Determination of the biaxial strain in the (010) plane that gives Ge4SnTe4Se (Cm) a specified minimum direct gap

Calculations with r2SCAN in GPAW are used to find the biaxial strain in the (010) plane that brings the minimum direct gap of Ge4SnTe4Se (Cm) to 0.615 eV within 0.009 eV. Only the following settings can be evaluated: -2, -1, 0, +1 and +2 %.

The first run, at +2 %, gives 0.683 eV. The opening run was placed at the end of the range and returned a value above the target. This leaves candidate settings on one side only. The run at 0 % follows and yields 0.599 eV.

The target falls between the runs at 0 % and +2 %. The next run is therefore placed at +1 % and gives 0.642 eV. The target of 0.615 eV lies between the results for the neighbouring settings 0 % and +1 %, but neither result is within the tolerance. The closest is 0 %, with 0.599 eV. A straight line between the two results reaches the target at about +0.4 %.